We searched 11 crystals of three elements for one with an effective hole mass of 0.091 mₑ, within 0.010 mₑ. Each candidate was calculated in turn with LAK in VASP. The structures used here had been relaxed with r2SCAN.

The candidates and their band gap, taken from earlier calculations, are given below.

| candidate | band gap (eV) |
|---|---|
| AlGa4P5 (R3m) | 2.3 |
| Zr2TiO6 (P-3m1) | 2.5 |
| SiGe4Sn (I-4m2) | 0.6 |
| Si4Ge5Sn (Cm) | 0.8 |
| MgZnSe2 (Cm) | 3.0 |
| B5Sb3As2 (Imm2) | 1.1 |
| TlAg3Se2 (C2/m) | 0.9 |
| Cd4HgTe5 (I-4) | 0.9 |
| MgHg3S4 (Pm) | 0.8 |
| Sc4InN5 (I4/m) | 1.5 |
| Mg3Zn5Te8 (Pm) | 2.3 |

We guided the choice by a trend seen in earlier results for crystals of three elements. Those with a larger band gap mostly show a larger effective hole mass.

1. The first calculation, for AlGa4P5, gives 0.282 mₑ.
2. To lower the result, we chose Sc4InN5, whose band gap is smaller (1.5 eV). This gives 0.474 mₑ.
3. The result for Sc4InN5 runs against the expected trend. So the band gap does not fully determine the outcome. To lower the result, we chose SiGe4Sn, whose band gap is smaller (0.6 eV). This gives 0.088 mₑ.

This is the crystal that was sought.